The task is to find the biaxial strain in the (001) plane at which W4Mo3 (Fmmm) has a density of 15.50 g/cm³, give or take 0.01 g/cm³. We use PBEsol in VASP 6.6.1 and try one setting after another. Only -0.5, 0, +0.5 and +1 % are available as settings for the runs, and any answer must be chosen from among them.

The first run is made at 0 % and gives a value of 15.59 g/cm³.

Because the current value is too high, we need to push it the other way. Here a basic physical fact helps: stretching a crystal usually lowers its density. Following it, we choose +1 % and obtain 15.41 g/cm³.

If we draw a straight line through the two most recent results, it meets the target near +0.50 %. We therefore run at +0.5 %, the closest available setting, and get 15.50 g/cm³.

That result is close enough to the target, 15.50 g/cm³, and the search ends after three runs.